Searching among crystals of space group Pm for a prescribed volume per atom

Calculations with PET-MAD-S 1.6 in UPET are performed on one candidate at a time to find which of 10 crystals of space group Pm has a volume per atom of 11.3 Å³, within 0.4 Å³. The following table gives the mean atomic mass of every candidate, which is known in advance.

\begin{tabular}{lr}
\hline
candidate & mean atomic mass (u) \\
\hline
Ga2Au2SeS3 & 88.6 \\
Si2Ge & 42.9 \\
Si3C3N8 & 16.6 \\
AuB3Sb3 & 85.0 \\
Ga4Sb2AsP & 78.5 \\
Al2Ga3InN6 & 38.5 \\
TiVSiGe & 49.9 \\
TaNb4C2N3 & 61.9 \\
Zr2TiPtSi4 & 67.2 \\
ZrHfAs2P2 & 80.3 \\
\hline
\end{tabular}

The choice of candidates was guided by earlier results for crystals of space group Pm, according to which those with a higher mean atomic mass mostly show a larger volume per atom.

Calculation of Si3C3N8 as the first candidate yields 8.2 Å³. The value is too low, and Si2Ge, having a higher mean atomic mass of 42.9 u, is therefore examined. It gives 20.3 Å³. To lower the result, a crystal with a lower mean atomic mass is selected: Al2Ga3InN6 (38.5 u). Its calculation yields 11.7 Å³. This crystal meets the target within the tolerance and is thus the one being looked for.